Pressure needed for the target lattice parameter b of Ta3AlCo6Ir2 (Cm)

This report tracks a search for the pressure that brings the lattice parameter b of Ta3AlCo6Ir2 (Cm) to 4.897 Å within 0.003 Å, using vdW-DF-C09 in SIESTA 5.4.2. Only the settings 0, 3, 6 and 12 GPa are available for runs.

We start at 0 GPa and obtain 4.959 Å. The value so far is too high. Since pressure usually shortens the lattice parameters, the next run used 3 GPa, which gave 4.942 Å.

A straight line through the last two runs reaches the target at about 10.9 GPa. The nearest available setting, 12 GPa, gives 4.896 Å. This is close enough to the target, and the search ends after three runs.